Goal for AlGa2N3 (Imm2): find the biaxial strain in the (001) plane at which its volume per atom reaches 11.21 Å³, within 0.01 Å³. We calculate this with PBEsol in the unnamed code. The available settings are limited to 0, +0.5, +1 and +1.5 %, and the answer must be sought among these.

The first run, at 0 %, gives 11.07 Å³. +1 % is the next setting to try, since the current value is too low and stretching a crystal usually gives it more volume. It comes out at 11.17 Å³. A straight line through the last two runs hits the target at about +1.40 %. The nearest available setting is +1.5 %, which gives 11.21 Å³. That is within the tolerance, so the search stops here after three runs.